## Identifying, among crystals that contain zinc, a crystal with a specified minimum direct gap

The aim here is to identify, among 10 crystals that contain zinc, a crystal whose minimum direct gap equals 2.282 eV within 0.100 eV. Candidates are calculated one after another with HSE06@PBE in GPAW. The structures used here are those obtained from a previous relaxation with PBE+D3(BJ). The following table lists the candidates together with their known mean atomic mass.

```
candidate           mean atomic mass (u)
ZnSe (zinc blende)                    72
ZnSn2O3 (P2_1/m)                      58
ZnPbTeSe (R3m)                       120
ZnO (P4_2/mnm)                        41
ZnSnO2 (P4/nmm)                       54
ZnI2O6 (P3)                           46
ZnSnF6 (Pm)                           37
ZnO (zinc blende)                     41
ZnS (zinc blende)                     49
MgZnH4O4 (C2/m)                       16
```

In earlier results for crystals that contain zinc, the mean atomic mass and the minimum direct gap mostly move in opposite directions, those with a higher mean atomic mass having a smaller minimum direct gap. This serves as a guide to the choice.

ZnPbTeSe is calculated first and gives 1.276 eV.

Being too low, this value points to a crystal with a lower mean atomic mass. ZnSe, with 72 u, is calculated next and gives 2.331 eV.

This identifies the crystal sought, and the search concludes after two runs.